**Finding the thickness of a film with (100) faces that gives CoP (Pnma) the wanted mean nearest-neighbour distance**

This memo tracks a search on CoP (Pnma). The thickness of a film with (100) faces is varied until the mean nearest-neighbour distance is 2.2006 Å within 0.0004 Å. All runs use MACE-MPA-0 in MACE 0.3.16. We can run at 5, 7.5, 10 and 12.5 Å and at no other setting.

Run 1 at 10 Å gives 2.2015 Å. Too high. The direction is not yet known. A probe at 12.5 Å gives 2.2004 Å. That meets the target of 2.2006 Å within the tolerance. No further runs are needed.